### Locating a chosen minimum direct gap among crystals of space group I-4

This section searches 14 crystals of space group I-4 for a crystal with a minimum direct gap of 1.701 eV, to within 0.100 eV. Each candidate in turn is calculated in VASP with PBE. Geometries were taken from an earlier relaxation with PBEsol.

The table below lists the mean atomic mass of each candidate, which is already known.

```
candidate   mean atomic mass (u)
ZrHf2TiSe8                 93.99
Zr2HfSnSe8                 92.62
Zr5SiN8                    42.59
CsP4F13                    27.99
YTlGe2N4                   61.82
Si4GeC5                    24.50
MgGa2GeN4                  36.55
Au2GePbSe4                123.71
SiGe5N8                    35.95
ScInCu2S4                  51.89
Zr2HfSnO8                  50.64
ZrHf2TiS8                  62.71
Ag2GePbSe4                101.43
ZrHfGe2O8                  45.25
```

Earlier results for crystals of space group I-4 show that those with a higher mean atomic mass mostly have a smaller minimum direct gap. This trend guides the choice of candidates.

For CsP4F13, the first candidate, the calculation gives 4.752 eV.

With the last value too high, Zr2HfSnSe8 is taken next, as its mean atomic mass (92.62 u) is higher. The calculation yields 0.638 eV.

Being too low, the value points to a lower mean atomic mass. Accordingly, ZrHf2TiS8 (62.71 u) is calculated next, giving 0.685 eV.

With the last value too low, Zr5SiN8 is taken next, as its mean atomic mass (42.59 u) is lower. The calculation yields 1.645 eV.

Since this falls within the tolerance, the search is complete and this crystal is the answer.